Among 12 crystals that contain germanium, one with a longitudinal speed of sound of 7.2 km/s, within 0.1 km/s, is sought. Candidates are calculated one at a time with HSE06 in VASP 6.6.1. Earlier calculations give the following values of mean nearest-neighbour distance for the candidates:

| candidate | structure | mean nearest-neighbour distance (Å) |
|---|---|---|
| SiGe | P6_3mc | 2.40 |
| ZrSiGeSnO8 | I-4m2 | 1.75 |
| SiGeSn2O8 | I-4m2 | 1.75 |
| NbCoGe | half-Heusler | 2.44 |
| TaIrGe | half-Heusler | 2.59 |
| Mg2Ge2SbAs2P | C2 | 2.45 |
| Cd2SiGeP4 | I-4 | 2.34 |
| MgGeAsP | I2_12_12_1 | 2.41 |
| Nb4Co4SiGe3 | P-43m | 2.42 |
| Zr2SiGeO8 | I-4m2 | 1.76 |
| MgGeSbAs | I2_12_12_1 | 2.55 |
| Nb2Co2SiGe | P-4m2 | 2.42 |

For crystals that contain germanium, earlier results link a larger mean nearest-neighbour distance mostly to a lower longitudinal speed of sound. The search uses this to choose candidates.

First candidate: TaIrGe, giving 5.0 km/s.

Since the value is too low, the search moves to a smaller mean nearest-neighbour distance: Zr2SiGeO8 (1.76 Å), giving 8.4 km/s.

To bring the value down, Cd2SiGeP4 with a larger mean nearest-neighbour distance (2.34 Å) is calculated next: 5.6 km/s.

Mean nearest-neighbour distance of the wanted crystal, as inferred from the results and the search rule: between 1.76 Å and 2.34 Å. No untried candidate lies in this range, so the search stops here. The closest value, 8.4 km/s, belongs to Zr2SiGeO8.